To find the strain along [100] under uniaxial stress at which NiWMo2 (Cmm2) has a Fermi velocity of 4.729 ×10⁵ m/s, within 0.006 ×10⁵ m/s, a series of r2SCAN calculations was run in VASP 6.6.1. The calculations start from structures that had previously been relaxed with PBEsol. Runs can be performed at -1.6, -0.8, 0, +0.8 and +1.6 %, and at no settings in between.

A first calculation at 0 % returns 4.778 ×10⁵ m/s.

The first value lies above the target, but with only one point the direction is unclear. A second run at +1.6 % gives 4.732 ×10⁵ m/s. Since this falls within the tolerance, the search is finished.